Search among crystals of space group Cmc2_1 that contain oxygen for a given effective electron mass

A search is made among 10 crystals of space group Cmc2_1 that contain oxygen for an effective electron mass of 0.334 mₑ, within 0.050 mₑ. One candidate at a time is calculated, with r2SCAN in VASP.

The candidates and their minimum direct gap, taken from earlier calculations:

```
candidate  minimum direct gap (eV)
Ga4CO4                       3.195
Li2SiO3                      6.406
Al4CO4                       4.500
MgZnCdO3                     1.446
Ge2N2O                       3.465
La2Ti2O7                     3.450
Mg3Hf2O7                     5.312
In4CO4                       1.457
Na2GeO3                      4.014
LaTaO4                       3.934
```

Among crystals of space group Cmc2_1 that contain oxygen, a larger minimum direct gap has mostly gone with a larger effective electron mass in earlier results. The choice is guided by this.

1. A first calculation, for In4CO4, gives 0.184 mₑ.
2. Since the last value falls short of the target, a candidate with a larger minimum direct gap is chosen. Ga4CO4 (3.195 eV) gives 0.282 mₑ.
3. The last two results, joined by a straight line, point to a minimum direct gap of about 4.117 eV. Nearest among those left is Na2GeO3 (4.014 eV), which gives 0.435 mₑ.
4. Linear estimate: a minimum direct gap of about 3.473 eV. Nearest remaining candidate: Ge2N2O, at 3.465 eV. Result: 0.316 mₑ.

This crystal is the one sought, and the search ends.